This search determines the share of Au replaced by Pt that brings the bulk modulus of Au (fcc) to 211.6 GPa, within 5.0 GPa. Calculations use PET-MAD-S 1.6 and are performed in UPET. Runs are available only at the following settings: 0, 25, 50, 75 and 100 %.

First run: setting 25 %, result 137.4 GPa. The value is too low, and the direction of change is not yet known. A second run at 0 % gives 118.0 GPa. Reversing direction, the run at 75 % gives 197.1 GPa. A straight line through the two most recent results crosses the target at approximately 89 %. Calculated at 100 %: 214.8 GPa. This meets the target within the tolerance, which concludes the search.